In this section I look for the biaxial strain in the (0001) plane that brings the density of SiC (P6_3mc) to 3.041 g/cm³, within 0.004 g/cm³, with calculations done in SIESTA 5.4.2 at the PBE level. Only the settings 0, +0.5, +1 and +1.5 % were available for the runs.

A first run was made at 0 % and gave 3.127 g/cm³. Physics gives a clear hint here: stretching a crystal usually lowers its density. With the value too high, the next setting to try was +0.5 %, and it produced 3.099 g/cm³. The last two runs give a straight line that meets the target at roughly +1.54 %, and the run at the closest available setting, +1.5 %, gives 3.043 g/cm³. This meets the target of 3.041 g/cm³ within the tolerance, which brought the search to an end.